The aim is to find which of 10 crystals of space group Pm-3m has a formation energy of −0.426 eV/atom, to within 0.060 eV/atom. The formation energy is calculated for one candidate at a time with LDA in GPAW 26.7.0.

Each candidate's mean nearest-neighbour distance is already known from earlier work and is given in the table below.

```json
[
  {"candidate": "Zr4PN3", "mean nearest-neighbour distance (Å)": 2.36},
  {"candidate": "Hf3NbC4", "mean nearest-neighbour distance (Å)": 2.27},
  {"candidate": "Y4PS3", "mean nearest-neighbour distance (Å)": 2.72},
  {"candidate": "Sc4Sb3As", "mean nearest-neighbour distance (Å)": 2.83},
  {"candidate": "AlFe3H", "mean nearest-neighbour distance (Å)": 1.94},
  {"candidate": "NiRu3Si8", "mean nearest-neighbour distance (Å)": 2.33},
  {"candidate": "ZrNb3C4", "mean nearest-neighbour distance (Å)": 2.23},
  {"candidate": "ZrV3C4", "mean nearest-neighbour distance (Å)": 2.12},
  {"candidate": "Mg3SiO", "mean nearest-neighbour distance (Å)": 2.24},
  {"candidate": "Mn3GaC", "mean nearest-neighbour distance (Å)": 2.02}
]
```

For crystals of space group Pm-3m, previous results suggest that the formation energy is mostly lower when the mean nearest-neighbour distance is larger, and the candidates are chosen with this in mind.

Starting with Hf3NbC4, the result is −0.938 eV/atom. This is too low, so a crystal with a smaller mean nearest-neighbour distance is tried next: ZrV3C4, whose mean nearest-neighbour distance is 2.12 Å. It gives −0.448 eV/atom. This is the crystal being sought, so the search ends here.